Target: a density of 5.388 g/cm³ for Ba2ZrTiSe6 (Pmm2), with a tolerance of 0.020 g/cm³. The setting to vary is the pressure, and the calculations use PBE in VASP 6.6.1. The settings available for the runs are 0, 1.5, 3 and 6 GPa, and no others.

The search opens with a run at 0 GPa, which gives 5.251 g/cm³. Our value is too low, and pressure raises the density. The search therefore moves to 3 GPa, where we get 5.518 g/cm³.

From the last two runs, a linear estimate points to 1.5 GPa. Rounding to the nearest available setting, we run at 1.5 GPa and obtain 5.391 g/cm³. The run at 1.5 GPa gives 5.391 g/cm³, which meets the target of 5.388 g/cm³. The search ends here after three runs.